**Tuning the volume per atom of NaSr2SiI (P4mm) through the strain along [001] under uniaxial stress**

I looked for the strain along [001] under uniaxial stress at which NaSr2SiI (P4mm) has a volume per atom of 44.450 Å³, within 0.080 Å³. The runs used PET-OMat-S in UPET 0.3.1. The calculations can only be done at -2, -1, 0, +1 and +2 %, so those are the values to pick from.

The first run, at 0 %, gave 43.963 Å³. So far the value is too low. Since stretching a crystal usually gives it more volume, the next setting should be +2 %. It gives 44.799 Å³. A straight line through the last two runs reaches the target at about +1.2 %. The nearest available setting is +1 %. It gave 44.399 Å³. So +1 % does it, with 44.399 Å³. In total I needed three runs.